MgCdSn2O6 (R3): finding the pressure that gives a chosen band gap

Which pressure brings the band gap of MgCdSn2O6 (R3) to 1.835 eV, within 0.020 eV? Calculations with revPBE, carried out in FLEUR, settle this. Before these calculations, the structures were relaxed with PBE. Only the settings 0, 4, 8 and 16 GPa can be computed.

The search starts at 8 GPa, where the value is 1.941 eV.

This is too high. One run does not show which way to go, so a second run follows at 0 GPa. It gives 1.695 eV.

By a linear estimate, the target lies at about 4.6 GPa. The closest setting we can use is 4 GPa, which gives 1.826 eV.

This lies within the tolerance. The search ends here.